A density of states near the Fermi level of 1.115 states/eV per atom, within 0.030 states/eV per atom, is sought among 11 films with (101) faces. Candidates are calculated one after another with r2SCAN in the unnamed plane-wave code.

The following table shows the mean nearest-neighbour distance for each candidate, taken from earlier calculations.

| candidate | crystal structure | film | mean nearest-neighbour distance (Å) |
|---|---|---|---|
| Mg2TaPt3(101) | P4/mmm | 11.1 Å | 2.69 |
| CoSn2(101) | I4/mcm | 6.1 Å | 2.58 |
| TlNi2S2(101) | I4/mmm | 10.7 Å | 2.33 |
| Y2BiO2(101) | I4/mmm | 7.4 Å | 2.38 |
| Zr2Rh(101) | I4/mcm | 4.2 Å | 2.55 |
| VMo4Si2Ge(101) | I4/mcm | 10.8 Å | 2.53 |
| Th2Ag(101) | I4/mcm | 9.1 Å | 3.08 |
| Zr2Al(101) | I4/mcm | 4.2 Å | 2.85 |
| NbRh(101) | P4/mmm | 6.8 Å | 2.72 |
| CuO(101) | P4_2/mmc | 7.7 Å | 1.85 |
| Ti2MoGe2(101) | P4/mbm | 12.3 Å | 2.53 |

Earlier results for films with (101) faces show that those with a larger mean nearest-neighbour distance mostly have a higher density of states near the Fermi level. This trend guided the choice of candidates.

Zr2Al(101) is calculated first. Its density of states near the Fermi level comes out as 1.247 states/eV per atom.

This exceeds the target. Mg2TaPt3(101) is chosen next, since its mean nearest-neighbour distance of 2.69 Å is smaller. The result is 0.423 states/eV per atom.

A linear estimate from the last two results gives a mean nearest-neighbour distance of about 2.82 Å. The closest remaining crystal is NbRh(101), at 2.72 Å. Its result is 1.102 states/eV per atom.

This is the crystal that was looked for. No further crystals were checked.